Among 11 crystals that contain zinc, one is sought whose transverse speed of sound is 2.73 km/s within 0.04 km/s. Calculations with PET-MAD-S 1.6 in UPET are run on one candidate after another. From earlier calculations, we already know the mean nearest-neighbour distance of every candidate. The table lists them.

```
candidate             mean nearest-neighbour distance (Å)
ZnS2 (Pa-3)                                         2.222
MgHfZn4 (F-43m)                                     2.710
Zn4AlGaAg2Se8 (Amm2)                                2.447
Zn4CdTeSe4 (R3m)                                    2.496
Zn2CdTe2Se (P3m1)                                   2.590
Mg2ZnCdS4 (Cm)                                      2.406
ZnCu2GeS4 (Aem2)                                    2.263
Zn5Te4S (R3m)                                       2.550
Rb3KZnP2 (R3m)                                      2.882
ZnCd2HgSe4 (Cm)                                     2.558
Mg2Zn2TeSeS2 (P1)                                   2.432
```

For crystals that contain zinc, the mean nearest-neighbour distance and the transverse speed of sound have mostly moved in opposite directions in earlier results. So we pick candidates with that in mind.

For Zn2CdTe2Se, the first candidate, the calculation gives 1.88 km/s. The last result sits below the target. Next comes ZnS2, with its smaller mean nearest-neighbour distance of 2.222 Å, and it gives 3.09 km/s. Drawing a straight line through the last two results, the target should lie near a mean nearest-neighbour distance of 2.331 Å. The closest remaining candidate is ZnCu2GeS4 (2.263 Å), which gave 2.71 km/s. That matches 2.73 km/s within the tolerance, so this is our crystal.